### Identification of a crystal with a prescribed band gap among crystals of space group R-3m that contain chlorine

Among 8 crystals of space group R-3m that contain chlorine, the one with a band gap of 4.2 eV, within 0.1 eV, is sought. The band gap is calculated for one candidate at a time with rev-vdW-DF2 in CP2K.

The mean atomic mass of each candidate is already known and is listed in the following table.

```json
[
  {"candidate": "Li2HCl", "mean atomic mass (u)": 12.58},
  {"candidate": "SrCaCl4", "mean atomic mass (u)": 44.92},
  {"candidate": "Li4NCl", "mean atomic mass (u)": 12.87},
  {"candidate": "CdCl2", "mean atomic mass (u)": 61.10},
  {"candidate": "ZnCl2", "mean atomic mass (u)": 45.43},
  {"candidate": "NaInCl4", "mean atomic mass (u)": 46.60},
  {"candidate": "LaTaP2Cl2", "mean atomic mass (u)": 75.45},
  {"candidate": "Cs2Pb2Br3Cl3", "mean atomic mass (u)": 102.63}
]
```

In earlier results for crystals of space group R-3m that contain chlorine, the mean atomic mass and the band gap mostly change in opposite directions. This relation, limited to crystals of space group R-3m that contain chlorine, served as a guide in the search.

1. The first candidate is Li4NCl, for which a band gap of 1.8 eV is obtained.
2. As the value falls short of the target, a candidate with a lower mean atomic mass is chosen, namely Li2HCl (12.58 u), which yields 4.2 eV.

This is within the tolerance of the target, 4.2 eV, and this crystal is therefore identified as the one sought. The search ended after two runs.